Setting the biaxial strain in the (0001) plane to match a wanted mean nearest-neighbour distance for ZnHgSeS (P3m1)

The question here is at which biaxial strain in the (0001) plane the mean nearest-neighbour distance of ZnHgSeS (P3m1) reaches 2.4648 Å, within 0.0020 Å. We answer it with SevenNet-0 calculations in SevenNet 0.13.0. Only the following settings are available for runs: -4.5, -3, -1.5 and 0 %.

Running at 0 % first, we obtain 2.4852 Å.
Running −3 % next gives 2.4646 Å. This setting was chosen because the value was too high and stretching a crystal usually moves its atoms apart.
Since the value is within the tolerance, the workflow stops at this point.
Exactly 2.4648 Å would correspond to about −2.97 %, going by interpolation between the runs.